To find a crystal with a longitudinal speed of sound of 5.3 km/s, within 0.1 km/s, among 10 crystals of space group P4/nmm, the candidates are calculated successively with PBEsol in Quantum ESPRESSO 7.5.

Previous calculations supply the following values of the mean nearest-neighbour distance for the candidates.

```json
[
  {"candidate": "NaLiSe", "mean nearest-neighbour distance (Å)": 2.6867},
  {"candidate": "ScCuAs2", "mean nearest-neighbour distance (Å)": 2.6021},
  {"candidate": "RbMnSb", "mean nearest-neighbour distance (Å)": 2.9987},
  {"candidate": "NaZnAs", "mean nearest-neighbour distance (Å)": 2.7272},
  {"candidate": "RbAgS", "mean nearest-neighbour distance (Å)": 2.8736},
  {"candidate": "NaLiS", "mean nearest-neighbour distance (Å)": 2.5630},
  {"candidate": "NaLiTe", "mean nearest-neighbour distance (Å)": 2.8989},
  {"candidate": "ScInN2", "mean nearest-neighbour distance (Å)": 2.2268},
  {"candidate": "KLiTe", "mean nearest-neighbour distance (Å)": 3.0512},
  {"candidate": "BaZnAsF", "mean nearest-neighbour distance (Å)": 2.5943}
]
```

Previous results for crystals of space group P4/nmm indicate that the longitudinal speed of sound is mostly lower where the mean nearest-neighbour distance is larger. This relation informs the selection.

The first candidate is NaLiSe, for which the longitudinal speed of sound comes out as 4.4 km/s. This result is too low, so a crystal with a smaller mean nearest-neighbour distance is taken next: NaLiS, with a mean nearest-neighbour distance of 2.5630 Å. It gives 6.0 km/s. A straight line through the preceding two results meets the target at a mean nearest-neighbour distance of approximately 2.6171 Å. The candidate closest to this is ScCuAs2, with 2.6021 Å, and it yields 5.3 km/s. After three runs, ScCuAs2 is found to meet the target, with 5.3 km/s.